## Adjusting strain along [0001] under uniaxial stress to reach a chosen mean nearest-neighbour distance in Al2PN (R3m)

Goal: a mean nearest-neighbour distance of 2.0110 Å (tolerance 0.0006 Å) for Al2PN (R3m), by adjusting the strain along [0001] under uniaxial stress. Method: LDA in GPAW. My runs are restricted to a fixed set of settings, namely -2.25, -1.5, -0.75 and 0 %.

Starting point: 0 %, result 2.0144 Å. The last value was too high. Because stretching a crystal usually moves its atoms apart, I chose −1.5 % for the next run, and it gave 2.0092 Å. From a straight line through the last two runs I expected the target near −0.98 %. The run at −0.75 %, the nearest setting, gave 2.0122 Å. This search stops without a setting that meets the tolerance. The target of 2.0110 Å falls between the results of the adjacent settings −1.5 % and −0.75 %, and neither is close enough. The best available is −0.75 %, which gave 2.0122 Å. A linear estimate between them places the target at about −1.05 %.